The target was a minimum optical phonon frequency of 41.65 cm⁻¹, within 6.00 cm⁻¹, among 14 crystals that contain aluminium. Each candidate was calculated separately with rev-vdW-DF2 in CP2K 2026.2.

The following table gives the volume per atom of the candidates, as found in earlier calculations.

\begin{tabular}{lrr}
\hline
candidate & structure & volume per atom (Å³) \\
\hline
Nb2AlCu & Pmmm & 15.96 \\
Al3SbAsP & Imm2 & 24.61 \\
InAlSb2 & R3m & 33.24 \\
Al2Ni & CdI2 type & 13.78 \\
LaYAl4Rh6 & P6/mmm & 17.32 \\
AlInP2 & P-4m2 & 23.31 \\
AlGaSbAs & R3m & 27.03 \\
AlMo & Cmmm & 15.33 \\
InAlN2 & R-3m & 10.77 \\
SrAl2Te4 & I422 & 33.36 \\
BaAlGe & P-6m2 & 28.63 \\
Ti2AlMo & Heusler & 15.85 \\
AlW & Cmmm & 15.33 \\
TaAl & Cmmm & 16.67 \\
\hline
\end{tabular}

Among crystals that contain aluminium, a larger volume per atom had mostly gone with a lower minimum optical phonon frequency in earlier results, and the candidates were chosen accordingly.

TaAl was calculated first and gave 165.15 cm⁻¹.

The result exceeded the target, and InAlSb2, whose volume per atom was 33.24 Å³, was chosen for its larger volume per atom. It gave 39.05 cm⁻¹.

This was the crystal that had been looked for, and the search ended.